Calculations with PBEsol in VASP are used to find the share of N replaced by C at which the lattice parameter a of Al3InN4 (Pm) equals 5.3626 Å to within 0.0080 Å. Only the settings 0, 6.25, 12.5 and 25 % were available for the runs.

First, 12.5 % is tried, giving 5.2711 Å. Since the value is too low and one run alone cannot show the direction, a second run follows at 6.25 %, giving 5.2307 Å.

The last two runs, joined by a straight line, place the target at about 26.7 %. At 25 %, the nearest setting to that, the result is 5.3611 Å. The tolerance is satisfied at this point, which concludes the search.